## Which biaxial strain in the (001) plane gives InCuTe2 (I-42d) the wanted strain normal to the plane

The question is at which biaxial strain in the (001) plane the strain normal to the plane of InCuTe2 (I-42d) reaches -1.2 %, within 0.2 %. I answered it with HSE06 calculations in VASP. The setup allows runs at -2, -1, +1 and +2 % and at no other settings.

At -2 %, the first run gives 2.0 %. The value so far is too high. Since a crystal that is stretched in a plane usually gets thinner across it, the next run was -1 %, which gave 1.0 %. A straight line through the last two runs reaches the target at about +1.2 %. The nearest available setting is +1 %, which gives -1.3 %. That is within the tolerance of the target, so the search ends here.